revPBE calculations in Quantum ESPRESSO are used to find the pressure that gives BN (zinc blende) a mean nearest-neighbour distance of 1.568 Å. A result within 0.001 Å counts as a match. No setting other than 0, 1.5, 3 and 6 GPa is open for a run.

At 0 GPa, the first result is 1.572 Å.

So far the result is too high. Since pressure usually brings the atoms closer together, the search moves to 3 GPa. The value there is 1.568 Å. The result meets the target within the tolerance. No further runs are needed.